We ask at which strain along [111] under uniaxial stress the mean nearest-neighbour distance of InP (zinc blende) reaches 2.536 Å, within 0.001 Å, and answer this with Vashishta calculations in LAMMPS 22 Jul 2025. Runs are available at -1.5, -1, -0.5 and 0 % and at no other settings.

A first run at 0 % returns 2.541 Å. The value so far is too high. Since stretching a crystal usually moves its atoms apart, the next run moved to −1 %, which gave 2.532 Å. The linear estimate based on the last two runs is about −0.56 %. Running at −0.5 %, the nearest setting on offer, gives 2.536 Å. That result lies within the tolerance, and no further runs were needed. The search took three runs in total.